## The band gap we want: a search through crystals of space group P3m1 that contain oxygen

I search 12 crystals of space group P3m1 that contain oxygen for a band gap of 4.3 eV, within 0.2 eV. Each candidate gets its own RPBE calculation in SIESTA. The geometries are those relaxed with PBEsol, a separate step with another method. The table below lists the mean atomic mass of each candidate, which is already known.

| candidate | mean atomic mass (u) |
|---|---|
| HfSi3O8 | 32.6 |
| Si3SnO8 | 27.6 |
| MgCo3O4 | 33.1 |
| Si3CO8 | 18.7 |
| MgCu3O4 | 34.9 |
| ZnCuO2 | 40.2 |
| MgCd3O4 | 53.2 |
| CaZnO2 | 34.4 |
| MgZnO2 | 30.4 |
| TaMoCO | 76.2 |
| ZnCdO2 | 52.4 |
| LaLuY2O6 | 58.8 |

Among crystals of space group P3m1 that contain oxygen, a higher mean atomic mass mostly goes with a smaller band gap, according to earlier results. That guides which candidate I try.

1. CaZnO2 goes first, at 2.6 eV.
2. Since the result lies below the target, I pick Si3CO8, whose mean atomic mass is lower at 18.7 u. It gives 5.1 eV.
3. From the last two results, a straight line gives about 23.7 u for the mean atomic mass. I take Si3SnO8 (27.6 u), the nearest candidate left, and get 3.3 eV.

The search stops here. Going by the results and the rule that guides the search, the crystal we want has a mean atomic mass from 18.7 u to 27.6 u. No remaining candidate falls there, and the nearest value I find is 5.1 eV, for Si3CO8.